Which of the crystals of three elements has the wanted Debye temperature

Here the target is a Debye temperature of 296.1 K, within 20.0 K. There are 12 crystals of three elements to choose from. We work through them one at a time with PET-OMat-S in UPET 0.3.1. The known values of mean atomic mass for the candidates are as follows.

```
candidate  structure  mean atomic mass (u)
NbSi3C4         P3m1                    28
CoPt3Si8        R-3m                    72
PdPt3Bi8         R-3                   197
K2AgBi          Cmcm                    99
FeCo2S4         C2/m                    43
EuMnO2          R-3m                    60
NiCu2Ag         R-3m                    73
Zr5HfN8         R-3m                    53
Zr7HfC8         C2/m                    57
TiMnRh2      Heusler                    77
TiVSi2          Pmmm                    39
CoNi6Pt       P4/mmm                    76
```

Among crystals of three elements, a higher mean atomic mass mostly goes with a lower Debye temperature. We use this to choose the next candidate.

CoNi6Pt comes first. Its Debye temperature is 424.1 K. The result is above the target. We move to TiMnRh2, with a higher mean atomic mass of 77 u. Its result is 294.2 K. That is the crystal we wanted. It took two runs.